Runs with rev-vdW-DF2 in CP2K determine at which biaxial strain in the (0001) plane the mean nearest-neighbour distance of WTeSe (P-6m2) comes to 2.663 Å, within 0.002 Å. Runs are possible only at the following settings: 0, +1, +2 and +3 %.

The first run, at 0 %, gives 2.644 Å. The value so far is too low. Since stretching a crystal usually moves its atoms apart, the next run uses +2 %, which gives 2.658 Å. By a straight line through the last two runs, the target lies near +2.7 %. At +3 %, the nearest available setting, the result is 2.666 Å. No available setting gives 2.663 Å within the tolerance. It falls between the results for +2 % and +3 %, and the closer of these is +3 %, with 2.666 Å. Linear interpolation suggests about +2.6 %.

Each run described above appears in the following table, in chronological order.

| strain (%) | mean nearest-neighbour distance (Å) |
|---|---|
| 0 | 2.644 |
| 2 | 2.658 |
| 3 | 2.666 |